**TaCrWC (P-3m1): solving for the strain along [0001] under uniaxial stress at a wanted mean nearest-neighbour distance**

Question: at what strain along [0001] under uniaxial stress does the mean nearest-neighbour distance of TaCrWC (P-3m1) reach 2.2484 Å, within 0.0008 Å? I answered this with LDA calculations in VASP. Only -2.4, -1.2, 0, +1.2 and +2.4 % can be run, and nothing in between.

A first run at 0 % yields 2.2556 Å. Current result: too high. Stretching a crystal usually moves its atoms apart, so the correction points one way, and -1.2 % is the next run. It gives 2.2515 Å. From a linear estimate the target lies at about -2.1 %, so next is -2.4 %, the closest available. It gives 2.2482 Å. This is on target: 2.2482 Å at -2.4 %. Total: three runs.